Among 13 crystals of space group I4/mmm, which one has a mean nearest-neighbour distance of 2.47 Å, within 0.03 Å? Calculations with MACE-MPA-0 in MACE check one candidate at a time. The candidates and their known mean atomic mass are listed here.

\begin{tabular}{lr}
\hline
candidate & mean atomic mass (u) \\
\hline
BaCaPd4As4 & 90 \\
La2PO2 & 68 \\
Zn4PbSe5 & 86 \\
LaNi2As2 & 81 \\
Ti2Sb & 72 \\
Nb2Se5 & 83 \\
Li2La2Si3O10 & 32 \\
YRu2Si2 & 69 \\
YIr2Si2 & 106 \\
Li2PdH4 & 18 \\
FeCo2Ni2 & 58 \\
Hf3C2N & 96 \\
Li2MgNb2O7 & 28 \\
\hline
\end{tabular}

The rule for crystals of space group I4/mmm is simple. A higher mean atomic mass mostly comes with a larger mean nearest-neighbour distance. So mean atomic mass guides the search.

The first candidate is La2PO2. Its mean nearest-neighbour distance comes out as 2.56 Å. Too high. Next is FeCo2Ni2, whose mean atomic mass is lower (58 u). The result is 2.47 Å. This crystal matches the target. The search ends.